Which biaxial strain in the (0001) plane brings the in-plane stress of Zn2Cd2SeS3 (P3m1) to 1.71 GPa? We accept anything within 0.30 GPa. To find out, we run PBEsol in VASP 6.6.1. There are runs at -3, -1.5, +1.5 and +3 %. Those are the only settings we can use.

First try: -1.5 %. That gives -1.73 GPa. The value came out too low. What we know is that more stretching needs more tensile stress. So +3 % is the sensible next step. It gives 3.13 GPa. A linear estimate from the last two points puts the target near +1.7 %. We run at +1.5 %, the closest available setting. That gives 1.63 GPa. This meets the target 1.71 GPa within the tolerance. No more runs are needed.